The question here is which of 8 crystals of space group R3m has a minimum optical phonon frequency of 63.0 cm⁻¹, within 3.0 cm⁻¹. The minimum optical phonon frequency was calculated with MACE-MPA-0 in MACE 0.3.16, for one candidate at a time. Before the search, the mean atomic mass of each candidate was already available. It is listed below.

```
candidate   mean atomic mass (u)
Mn2CoAgSb2                  86.7
Si3Ge                       39.2
Ga7As3P4                    59.8
Cd4Te2SeS                  102.0
Ti2Co7Mo4                   68.6
LiFeO2                      23.7
Ga4InP5                     54.9
ZnCdTeSe                    96.1
```

The choice is guided by earlier results for crystals of space group R3m: those with a higher mean atomic mass mostly have a lower minimum optical phonon frequency.

A first calculation for LiFeO2 gives 144.4 cm⁻¹. This is above the target, so we turned to Mn2CoAgSb2, whose mean atomic mass of 86.7 u is higher. Its result is 64.2 cm⁻¹. That matches the target of 63.0 cm⁻¹, so this is the crystal sought, found after two runs.